### How the pressure controls the density of HfMoO5 (Pmn2_1)

Using PET-OMAD-S in UPET 0.3.1, we look for the pressure that brings the density of HfMoO5 (Pmn2_1) to 6.047 g/cm³, within 0.010 g/cm³. We're limited here, because the only settings available for a run are 0, 2, 4 and 6 GPa.

The first run is at 0 GPa, and it comes out at 5.968 g/cm³. What we have so far is too low. Physics helps here: pressure raises the density. Following that, the next setting is 4 GPa, and it gives 6.122 g/cm³.

Following a straight line through the last two results lands us near 2.1 GPa. Running at the closest setting, 2 GPa, we get 6.047 g/cm³. That is within the tolerance of the target, so the search stops here.